**Finding the pressure that gives ScAlIn4N6 (P3m1) a target band gap**

Which pressure brings the band gap of ScAlIn4N6 (P3m1) to 1.299 eV, give or take 0.010 eV? The answer comes from r2SCAN calculations in VASP 6.6.1. The geometries come from an earlier relaxation with PBEsol. At present, the runs are limited to 0, 5, 10, 15 and 20 GPa.

The first run, at 0 GPa, gives 1.079 eV.
With the first run at an extreme setting and a result below the target, there is no room to go further out. The search continues with 5 GPa and obtains 1.172 eV.
A straight line through the last two runs reaches the target at about 11.8 GPa. The nearest available setting is 10 GPa, which gives 1.244 eV.
A linear estimate from the previous two runs gives about 13.8 GPa. Next comes 15 GPa, the nearest available setting, with 1.302 eV.
Since this lies within the tolerance of the target, no further runs are needed.